Our target is a formation energy of -1.3227 eV/atom, within 0.0300 eV/atom, among 10 crystals that contain aluminium. The formation energy is calculated one crystal at a time with PET-OMAD-S in UPET 0.3.1. Earlier calculations give us the volume per atom of every candidate, listed below.

| candidate | volume per atom (Å³) |
|---|---|
| V3Al2WC2 (P3m1) | 12.073 |
| Ti4AlInC2 (P-6m2) | 14.136 |
| AlGaInBiSb4 (Aem2) | 33.465 |
| Al4BiSb2As (I-42m) | 28.063 |
| GaAlSb2 (I-42d) | 28.824 |
| Al5SbAs3P (Cm) | 23.457 |
| Al12W (Im-3) | 16.457 |
| AlGaCu10Hg4 (Cmmm) | 13.856 |
| Al5GaN6 (Pm) | 10.640 |
| TiNb2Al (P4/mmm) | 16.784 |

The choice is guided by earlier results for crystals that contain aluminium, in which those with a larger volume per atom mostly have a higher formation energy. The first candidate is Ti4AlInC2, and its formation energy comes out as -0.7575 eV/atom. That is too high, so next we take a crystal with a smaller volume per atom: Al5GaN6, whose volume per atom is 10.640 Å³. It gives -1.3295 eV/atom. So this is the crystal we wanted, and the search ends here.